Which of 13 crystals that contain chlorine reaches a band gap of 7.059 eV, within 0.300 eV? G0W0@PBE calculations in VASP test one candidate at a time. Relaxation of the structures was done earlier with PBE, not with the method used here.

Below, the mean atomic mass of each candidate, known in advance.

| candidate | mean atomic mass (u) |
|---|---|
| Li2ClF (P4/mmm) | 17.08 |
| Cs5ICl4 (P4/mmm) | 93.33 |
| CsRbCl2O6 (R3m) | 38.53 |
| RbCl (P6_3/mmc) | 60.46 |
| YBi2ClO4 (P4/mmm) | 75.79 |
| NaLiCl2 (P4/mmm) | 25.21 |
| NaLiCl2O8 (Amm2) | 19.07 |
| CsRbClF (P4mm) | 68.21 |
| Cs2PdCl6 (Fm-3m) | 64.99 |
| BaCl2 (fluorite) | 69.41 |
| Rb2SnBr3Cl3 (Fmm2) | 70.63 |
| RbClO4 (F-43m) | 30.82 |
| AlAuAsCl (R3m) | 83.58 |

The choice is guided by earlier results for crystals that contain chlorine: a higher mean atomic mass has mostly come with a smaller band gap.

Starting with NaLiCl2O8, the calculated band gap is 9.080 eV. To come down, the next choice is CsRbCl2O6, whose mean atomic mass of 38.53 u is higher. It gives 8.422 eV. Linear estimate: a mean atomic mass of about 78.84 u. Nearest remaining candidate YBi2ClO4 (75.79 u), result 2.273 eV. The result is too low. Next comes RbCl, whose mean atomic mass is lower (60.46 u). It gives 7.516 eV. From the last two results, a straight line points to a mean atomic mass near 61.80 u. Cs2PdCl6 is nearest among those left, with 64.99 u, and gives 3.899 eV. Outcome: none. By the search rule and the results so far, the mean atomic mass should lie between 60.46 u and 64.99 u. No remaining candidate has a mean atomic mass in that interval. The nearest value came from RbCl (7.516 eV).